**The density of states near the Fermi level of MnB2 (R-3m) as a function of share of Mn replaced by W**

The aim was to find the share of Mn replaced by W at which the density of states near the Fermi level of MnB2 (R-3m) came to 0.46 states/eV per atom, within 0.05 states/eV per atom. The runs used PBEsol in GPAW 26.7.0. Only a fixed set of settings was available for the simulations: 0, 50, 75 and 100 %.

The first run, at 100 %, gave 0.28 states/eV per atom. An extreme setting opened the search and produced a value below the target. The next step therefore went the only way left, to 50 %, where the result was 0.38 states/eV per atom. According to a linear estimate from the last two points, the target lay at about 10 %. The run at 0 %, the nearest setting, gave 0.61 states/eV per atom. Neither of the two neighbouring settings, 0 % and 50 %, gave a result within the tolerance, even though 0.46 states/eV per atom lay between their values. The best of them was 50 %, with 0.38 states/eV per atom. A straight line between the two results met the target at roughly 33 %.